I used GLLB-SC in GPAW 26.7.0 to find which of 15 crystals that contain tin reaches a minimum direct gap of 3.480 eV. The tolerance was 0.200 eV, and each run covered one candidate. I took structures that had already been relaxed with PBEsol.

For all candidates, the mean atomic mass is known beforehand:

<table>
<tr><th>candidate</th><th>structure</th><th>mean atomic mass (u)</th></tr>
<tr><td>Ba2ZrSnO6</td><td>P4/mmm</td><td>58.06</td></tr>
<tr><td>Sn2SeS3</td><td>Ima2</td><td>68.76</td></tr>
<tr><td>Si2SnO6</td><td>C222</td><td>30.10</td></tr>
<tr><td>ZnSn2F6</td><td>Immm</td><td>46.31</td></tr>
<tr><td>Ge3Sn2Te3S2</td><td>Cm</td><td>90.22</td></tr>
<tr><td>TiSnPb2O6</td><td>P4mm</td><td>67.70</td></tr>
<tr><td>MgCu2SnS4</td><td>I-4</td><td>49.79</td></tr>
<tr><td>ScAuSn2O6</td><td>Pmm2</td><td>57.53</td></tr>
<tr><td>GeSnO4</td><td>Cmmm</td><td>42.56</td></tr>
<tr><td>Ge3Sn3N8</td><td>R3</td><td>49.01</td></tr>
<tr><td>Sn4TeS7</td><td>R3m</td><td>68.91</td></tr>
<tr><td>ZrHfGeSnO8</td><td>Pm</td><td>49.09</td></tr>
<tr><td>SiGeSnN4</td><td>Pm</td><td>39.35</td></tr>
<tr><td>HfPdSn</td><td>half-Heusler</td><td>134.54</td></tr>
<tr><td>Ti4PdPt3Sn4</td><td>P-43m</td><td>113.16</td></tr>
</table>

Among crystals that contain tin, a higher mean atomic mass mostly goes with a smaller minimum direct gap. That is what earlier results show. It guided my choice here.

The search began with Sn2SeS3. That gives 1.625 eV.

The result is below the target. I moved to a crystal with a lower mean atomic mass, GeSnO4 with 42.56 u. It comes out at 2.883 eV.

The linear estimate from the last two results points to a mean atomic mass near 30.13 u. The closest remaining candidate is Si2SnO6, with 30.10 u. Its result is 6.399 eV.

Joining the last two results with a straight line, the target falls at a mean atomic mass of about 40.44 u. Of the remaining crystals, SiGeSnN4 is closest, at 39.35 u. It gives 3.071 eV.

The short answer is that the search found nothing. In total it took four runs. Based on what we computed and on the search rule, the mean atomic mass we need lies between 30.10 u and 39.35 u. I went through the candidates we had not tried yet. None of them has a mean atomic mass in that range. The best we got was 3.071 eV, for SiGeSnN4.